Search among films that contain aluminium for a given electron affinity

Among 14 films that contain aluminium, one with an electron affinity of 4.250 eV, within 0.040 eV, is to be found. Candidates are calculated one at a time with r2SCAN in the unnamed code. Structures were relaxed beforehand with PBEsol, not with the method used here. The candidates and their band gap, taken from earlier calculations:

| candidate | crystal structure | film | band gap (eV) |
|---|---|---|---|
| NbAlO4(010) | Pnc2 | 9.2 Å | 3.3 |
| AlB2AsP2(11-20) | P3m1 | 8.3 Å | 0.2 |
| AlGa2BAs4(11-20) | P3m1 | 3.8 Å | 1.6 |
| GaAlAs2(11-20) | R3m | 6.0 Å | 0.5 |
| AlIn4Sb2P3(11-20) | R3m | 6.4 Å | 0.6 |
| Al2InAsP2(11-20) | P3m1 | 8.0 Å | 1.6 |
| AlGa4P2N3(11-20) | R3m | 6.8 Å | 1.6 |
| Ga3AlAs4(11-20) | R3m | 4.0 Å | 1.9 |
| Al5As2P3(100) | Imm2 | 7.9 Å | 1.6 |
| AlBiO3(11-20) | R3c | 8.0 Å | 2.5 |
| AlInAs2(11-20) | R3m | 10.4 Å | 1.1 |
| AlGa4As4P(010) | Cm | 7.9 Å | 1.3 |
| Al4SbP3(11-20) | R3m | 4.0 Å | 2.2 |
| AlAgS2(11-20) | P3m1 | 12.2 Å | 2.0 |

The choice was guided by earlier results for films that contain aluminium: where the band gap is larger, the electron affinity is mostly smaller.

For AlB2AsP2(11-20), taken first, the electron affinity is 4.663 eV.

Above target, so the next candidate has a larger band gap: AlInAs2(11-20) at 1.1 eV, giving 4.232 eV.

This crystal matches the target, so the search is stopped. Total: two runs.